## The density of WO3 (ReO3 type) as a function of the share of W replaced by Mo

At which share of W replaced by Mo does the density of WO3 (ReO3 type) reach 5.078 g/cm³, within 0.100 g/cm³? We answer this with MACE-MPA-0 calculations in MACE. The calculations are limited to a fixed set of settings, namely 0, 33.3, 66.7 and 100 %.

A first calculation at 100 % yields 4.191 g/cm³.

With the first run already at an end of the range and its value too low, there was just one direction left to go. Moving that way to 33.3 % gave 5.859 g/cm³.

A straight line through the last two runs reaches the target at about 65 %. The nearest available setting is 66.7 %, which gives 5.027 g/cm³.

With the result inside the tolerance around the target of 5.078 g/cm³, the search is complete.